The aim of this numerical experiment is to find the strain along [0001] under uniaxial stress at which the volume per atom of TaNb2VC4 (R3m) reaches 10.72 Å³, within 0.01 Å³, using PBE calculations in VASP. The setup permits computations at 0, +0.5, +1 and +1.5 %, and no further settings are included in the series.

The search opens with a run at +1 %, which gives 10.77 Å³.

As the current result is too high and stretching a crystal usually gives it more volume, the search continues on the side this indicates, with 0 %. That run gives 10.72 Å³. This lies within the tolerance around the target of 10.72 Å³, so the search ends here after two runs.